This search looked for a crystal among 11 crystals that contain copper whose Fermi velocity was 9.87 ×10⁵ m/s to within 0.30 ×10⁵ m/s. Each candidate was calculated separately with rSCAN in VASP. The crystal structures had been relaxed with PBE before these calculations. Each candidate is listed below with its mean atomic mass, which was known before the search.

| candidate | mean atomic mass (u) |
|---|---|
| CoCu3 (P-6m2) | 62 |
| InCu (P4/mmm) | 89 |
| CuAuPtSn (F-43m) | 144 |
| CoCu (R-3m) | 61 |
| CaCuSO (Pmmm) | 38 |
| CuPdPtSn (F-43m) | 121 |
| ZrCu (CsCl type) | 77 |
| CuAgPtSn (F-43m) | 121 |
| InCuPtSn (F-43m) | 123 |
| GaCuO2 (P3m1) | 41 |
| NiCuRh (I4mm) | 75 |

Candidates were picked using a trend seen in earlier results for crystals that contain copper, where those with a higher mean atomic mass mostly showed a higher Fermi velocity.

GaCuO2 was calculated first and gave 1.71 ×10⁵ m/s. The value was too low. The search moved to a higher mean atomic mass with InCuPtSn (123 u), which gave 7.73 ×10⁵ m/s. The result was below the target, so the next candidate had a higher mean atomic mass. This was CuAuPtSn (144 u), which gave 10.03 ×10⁵ m/s. The tolerance was met with this crystal, and the search ended.